Finding a target effective electron mass among crystals that contain aluminium

This memo tracks a search through 10 crystals that contain aluminium for an effective electron mass of 1.61 mₑ, within 0.05 mₑ. Each candidate is run separately with WC in SIESTA. Earlier calculations give the following band gap for each candidate.

| candidate | structure | band gap (eV) |
|---|---|---|
| AlInS3 | R3c | 1.4 |
| Li3AlGa2SO5 | P1 | 2.9 |
| AlGaAu2S4 | I-4 | 0.5 |
| ScAlGaInS6 | R3 | 1.4 |
| Zn2Al3GaO8 | R-3m | 3.6 |
| LaScAl2O6 | Imm2 | 3.7 |
| ScAlO3 | I4/mcm | 2.7 |
| Al3GaSe6 | R3 | 0.6 |
| Al6AsP5 | C222 | 1.3 |
| NbAlO4 | P2/c | 3.1 |

For crystals that contain aluminium, earlier results point to a trend: the band gap and the effective electron mass mostly rise together. So a larger band gap suggests a larger effective electron mass, and we pick accordingly.

Starting with ScAlGaInS6, we get an effective electron mass of 0.50 mₑ. Too low. Next is LaScAl2O6, whose band gap is larger at 3.7 eV, and it gives 1.58 mₑ. This is the crystal we were looking for, so the search stops after two runs.